Among 8 crystals of space group I-42d, one with a bulk modulus of 147.01 GPa, within 6.00 GPa, is sought. Each candidate gets a separate MACE-MPA-0 calculation in MACE. The table lists the mean nearest-neighbour distance for each candidate, taken from earlier calculations.

<table>
<tr><th>candidate</th><th>mean nearest-neighbour distance (Å)</th></tr>
<tr><td>LiCuH2</td><td>1.7384</td></tr>
<tr><td>SnO2</td><td>1.9698</td></tr>
<tr><td>ZnCdTe2</td><td>2.7385</td></tr>
<tr><td>ZnCl2</td><td>2.3060</td></tr>
<tr><td>InSn3</td><td>3.0628</td></tr>
<tr><td>CoCl2</td><td>2.2538</td></tr>
<tr><td>BeCuO2</td><td>1.7366</td></tr>
<tr><td>MgTiN2</td><td>1.9809</td></tr>
</table>

For crystals of space group I-42d, earlier results show mean nearest-neighbour distance and bulk modulus mostly moving in opposite directions. A larger mean nearest-neighbour distance therefore points to a lower bulk modulus.

1. The first run, on ZnCdTe2, yields 39.66 GPa.
2. Since the result lies below the target, LiCuH2 comes next, with a smaller mean nearest-neighbour distance of 1.7384 Å. Its value is 53.39 GPa.
3. Below the target. Next is BeCuO2, whose mean nearest-neighbour distance is smaller at 1.7366 Å, giving 149.54 GPa.

With this result, the crystal sought is found after three runs.